The question was at which thickness of a film with (010) faces the density of states near the Fermi level of Ta2NbCN2 (Amm2) reached 0.43 states/eV per atom, within 0.03 states/eV per atom. We answered it with r2SCAN calculations in VASP. Before these calculations, the structures were relaxed with PBE. The answer had to come from runs at 4.6, 9.2, 13.8 and 18.5 Å. Those were the only settings allowed.

The search began at 4.6 Å, which gave 0.98 states/eV per atom.

The first run sat at the edge of the available settings, and its value came out too high. That left one side to search. 13.8 Å came next and gave 0.35 states/eV per atom.

One result at 4.6 Å was on one side and one at 13.8 Å on the other. We ran at 9.2 Å, between them, and got 0.43 states/eV per atom.

The target was 0.43 states/eV per atom, and this result fell within the tolerance. The search ended.